Identification among films that contain molybdenum of a crystal with a given surface energy

From a set of 11 films that contain molybdenum, a crystal with a surface energy of 2.99 J/m² (tolerance 0.07 J/m²) is sought. The calculations are carried out with PET-MAD-S 1.6 in UPET, for one candidate at a time.

Earlier calculations provide the mean nearest-neighbour distance for every candidate, as given in the following table.

\begin{tabular}{lrrr}
\hline
candidate & crystal structure & film & mean nearest-neighbour distance (Å) \\
\hline
ZrHfMo2C4(010) & C2/m & 6.3 Å & 2.063 \\
WMo3(010) & Cmmm & 6.7 Å & 2.673 \\
Nb3Mo4(110) & C2/m & 9.2 Å & 2.632 \\
MoSiGe(010) & Fdd2 & 8.8 Å & 2.536 \\
Ti2Mo2CN(010) & Imm2 & 8.4 Å & 2.045 \\
MoB2(11-20) & P6/mmm & 10.6 Å & 1.945 \\
TaMoN(101) & P4/nmm & 8.6 Å & 2.117 \\
Nb2MoN3(100) & Cmcm & 8.8 Å & 2.129 \\
W3Mo4(001) & C2/m & 15.7 Å & 2.653 \\
In2MoO6(001) & P4\_2/mnm & 19.3 Å & 1.960 \\
Ta2Mo5(001) & I4/mmm & 11.1 Å & 2.700 \\
\hline
\end{tabular}

Earlier results for films that contain molybdenum show that those with a larger mean nearest-neighbour distance mostly have a higher surface energy. This trend guides the choice of the next candidate.

The first candidate is Ta2Mo5(001), whose surface energy comes out as 3.65 J/m². Too high, so MoSiGe(010) is tried next, with a smaller mean nearest-neighbour distance of 2.536 Å. Its result is 1.62 J/m². A straight line through the last two results puts the target at a mean nearest-neighbour distance of about 2.647 Å. Among the remaining candidates, W3Mo4(001) comes nearest, with 2.653 Å, and it gives 3.36 J/m². A linear estimate from the two most recent results places the target near a mean nearest-neighbour distance of 2.628 Å. The closest remaining candidate is Nb3Mo4(110) (2.632 Å), which yields 3.00 J/m². The deviation from the target is within the tolerance, which identifies this crystal as the one sought.